To find the biaxial strain in the (111) plane at which the phonon-limited electron mobility at 300 K in the strained plane of GaAs (zinc blende) is 2125.1 cm²/(V s), within 400.0 cm²/(V s), I ran a series of calculations with PBEsol in Quantum ESPRESSO. For the mobility, the bands were fitted to HSE06 in VASP, and the electron–phonon couplings come from a GGA in Quantum ESPRESSO. Runs are possible only at -4.5, -3, -1.5 and 0 %, so that is the set of settings to choose from.

At -4.5 %, the first calculation came out at 146.2 cm²/(V s).

Because the run at the end of the range already gave too low a value, the remaining candidates all lay on one side of it. Of those, -1.5 % was next, and it gave 8058.8 cm²/(V s).

The results at -4.5 % and -1.5 % lie on either side of the target, so I ran -3 %, which sits between them. It came out at 2215.5 cm²/(V s).

This run, at -3 %, gave 2215.5 cm²/(V s), which is close enough to 2125.1 cm²/(V s), and so three runs were enough.